**Screening crystals with the cubic perovskite structure for a chosen mean nearest-neighbour distance**

This section records a search among 11 crystals with the cubic perovskite structure for one with a mean nearest-neighbour distance of 2.241 Å, within 0.004 Å. Each candidate was calculated in turn with vdW-DF-C09 in SIESTA.

Below, each candidate is listed with its known mean atomic mass.

```
candidate  mean atomic mass (u)
KZnF3                        32
SrZrO3                       45
HfPbO3                       87
BaTaO3                       73
BaNbO3                       56
BaSnO3                       61
PbZrO3                       69
NaTaO3                       50
KNbO3                        36
SrFeO3                       38
BaTiO3                       47
```

Among crystals with the cubic perovskite structure, earlier results show that those with a higher mean atomic mass mostly have a larger mean nearest-neighbour distance. I used this to guide the choice.

The first candidate is KZnF3, and its mean nearest-neighbour distance comes out as 2.199 Å. Too low, so I looked for a higher mean atomic mass and took SrZrO3 (45 u). The result is 2.241 Å. The candidate SrZrO3 gives 2.241 Å and meets the target of 2.241 Å, after two runs.